Search for the biaxial strain in the (0001) plane that brings the maximum zone-centre phonon frequency without LO shift of Sb2TeSe2 (R-3m) to 192.2 cm⁻¹, within 0.6 cm⁻¹, using PBE+D3(BJ) calculations in VASP. Calculations are limited to the settings 0, +1, +2 and +3 %.

Starting at +1 % gives 188.2 cm⁻¹. Since the value is too low and one run cannot show the trend, a run at +2 % follows. It gives 184.0 cm⁻¹. The last two runs, joined by a straight line, meet the target at roughly 0.0 %. Using 0 %, the nearest available, gives 192.5 cm⁻¹. That meets the target of 192.2 cm⁻¹ within tolerance. No further runs needed.